## The biaxial strain in the (001) plane at which Ba2TiSnO6 (P4/mmm) reaches a chosen mean nearest-neighbour distance

Using PET-MAD-S 1.6+D3(BJ) in UPET, we calculate the mean nearest-neighbour distance of Ba2TiSnO6 (P4/mmm) at several values of the biaxial strain in the (001) plane until it reaches 2.1852 Å, within 0.0009 Å. Calculations are available only at 0, +0.8, +1.6 and +2.4 %, so the answer has to be chosen from among these settings.

A first calculation at +1.6 % yields 2.1799 Å. As the value we have is too low, we use the fact that stretching a crystal usually moves its atoms apart to decide where to go next. This points to +2.4 %, for which the calculation gives 2.1851 Å. Since this lies within the tolerance of the target value, we stop here, having made two runs in total.